The task is to find which of 10 crystals of four elements has an elastic constant C44 of 61 GPa, within 2 GPa. The elastic constant C44 is calculated for one candidate at a time with SevenNet-l3i5 in SevenNet.

The following table lists the volume per atom for each candidate, taken from earlier calculations.

```
candidate    structure  volume per atom (Å³)
Nb2AlCo7Mo3        R3m                 12.94
La2TiPbO6          R-3                 15.46
MgZrInC          P-6m2                 18.74
MgZnCd2Te4        P3m1                 34.29
TlBiSeS         P4/mmm                 27.60
Mg6Te4SeS           P3                 31.10
BaTaPO2         P4/mmm                 17.17
CaZrAu2Sn2         R3m                 24.64
Sr2CaSn3O9      P4/mmm                 13.75
ScRuBi2O6           R3                 13.36
```

Among crystals of four elements, a larger volume per atom mostly goes with a lower elastic constant C44, according to earlier results. This guides the choice of candidates. The search starts with MgZnCd2Te4, which gives 11 GPa. Too low. The next candidate, BaTaPO2, has a smaller volume per atom of 17.17 Å³ and gives 46 GPa. To raise the result, the search moves to a smaller volume per atom, choosing Nb2AlCo7Mo3 (12.94 Å³). Its result is 60 GPa. That is within the tolerance, which ends the search with this crystal.